Biaxial strain in the (0001) plane as a control on the band gap of AlGaB2N4 (P3m1)

For AlGaB2N4 (P3m1), the goal is a band gap of 2.481 eV within 0.030 eV, and the biaxial strain in the (0001) plane that gives it is sought through PBEsol calculations in Quantum ESPRESSO. Only the settings -1.5, -0.75, 0, +0.75 and +1.5 % were available for the runs.

The search begins at 0 %, with a result of 2.868 eV.

This is too high, and one run does not show which way to go, so a second run is made at -1.5 %. It gives 2.493 eV. This is within the tolerance, and the search ends after two runs.